The aim is a density of 6.50 g/cm³ for Ge3SnO8 (C2/m), within 0.01 g/cm³, and the biaxial strain in the (001) plane needed for it is determined by calculation (rigid-ion Morse, LAMMPS). For this question, results can be obtained at -1, -0.5, 0, +0.5 and +1 % only.

A first run was made at 0 %, giving 6.43 g/cm³.

With the value so far being too low, the search is moved towards −1 %, because stretching a crystal usually lowers its density. This run gives 6.50 g/cm³. This agrees with the target of 6.50 g/cm³ within the tolerance. The search is therefore completed, after two runs.